Tuning the volume per atom of LiIn2Ru (Heusler) by biaxial strain in the (110) plane

Target: a volume per atom of 16.17 Å³ for LiIn2Ru (Heusler), within 0.04 Å³. Setting varied: biaxial strain in the (110) plane. Method: LDA in VASP 6.6.1. Only the settings 0, +1.5, +3 and +4.5 % can be used here, so any value in between has to be judged from these runs.

Run 1 is at +4.5 % and yields 17.06 Å³. The current value is too high, and stretching a crystal usually gives it more volume. This points to +1.5 % as the next setting. The run gives 16.46 Å³.

A linear estimate from the last two runs puts the target near 0.0 %. We run at 0 %, the closest available setting, and get 16.16 Å³. This is acceptably close to the target of 16.17 Å³, so the search is complete.